### Searching crystals that contain tellurium for a given density

Which of these 10 crystals that contain tellurium reaches a density of 3.5 g/cm³, within 0.1 g/cm³? We find out by running PET-OMAD-S in UPET 0.3.1 on one candidate after another. We start from the known mean atomic mass of each candidate:

| candidate | structure | mean atomic mass (u) |
|---|---|---|
| Mg6Te3Se2S | Pm | 60 |
| AuSbTe2 | R3m | 143 |
| PdPt2Te6 | R-3 | 140 |
| Cd2TeSe | Cm | 108 |
| Pt3TeSe3S2 | R3 | 113 |
| In2CuAgTe4 | I-4 | 114 |
| PdPtTe4 | P2_1/c | 135 |
| ScGe2Sb3Te4Se4 | Cm | 99 |
| ZnHg3Te2SeS | Cm | 129 |
| LiCu2AgTe2 | P-3m1 | 83 |

Among crystals that contain tellurium, a higher mean atomic mass mostly goes with a higher density, according to earlier results. That helps us pick the next candidate. The first candidate, AuSbTe2, comes out at 9.0 g/cm³. The value is too high. Going to a lower mean atomic mass, the next candidate is LiCu2AgTe2 at 83 u, giving 7.3 g/cm³. Above the target, so we choose Mg6Te3Se2S, whose mean atomic mass of 60 u is lower, and obtain 3.5 g/cm³. So this is the crystal we wanted, and the search ends here.